### Finding the biaxial strain in the (0001) plane that gives GaN (wurtzite) a chosen maximum zone-centre phonon frequency without LO shift

The biaxial strain in the (0001) plane is varied until the maximum zone-centre phonon frequency without LO shift of GaN (wurtzite), calculated with PBEsol in VASP, lies within 1 cm⁻¹ of 664 cm⁻¹. The choice is limited to 0, +0.8, +1.6 and +2.4 %, since runs are possible only there.

Starting at 0 %, the value is 677 cm⁻¹. At the first setting, which lies at one end of those available, the value is too high. It follows that the next candidate is +0.8 %. This run gives 670 cm⁻¹. A linear estimate from the last two runs puts the target near +1.49 %. The closest available setting is +1.6 %, which gives 664 cm⁻¹. The result is within the tolerance, and no further run is needed.